Calculations with PBE0@PBE in GPAW are used to find the strain along the line at right angles to a shortest lattice vector under uniaxial stress at which the minimum direct gap of GaInS2 (single layer) matches 3.41 eV, with a tolerance of 0.02 eV. The crystal structures used in these calculations had previously been relaxed with PBEsol. Runs were possible at -1.5, 0, +1.5 and +3 % only, and the discussion below is confined to these settings.

Beginning at 0 %, the first run returns 3.70 eV. This value is above the target, and a single run does not reveal in which direction the setting should change. A second calculation is therefore made at -1.5 %, giving 3.84 eV. A linear estimate based on the last two runs places the target near +3.1 %. The closest setting that can be used is +3 %, and there the result is 3.41 eV. With this result, the target of 3.41 eV is met within the tolerance, and the search concludes after three runs.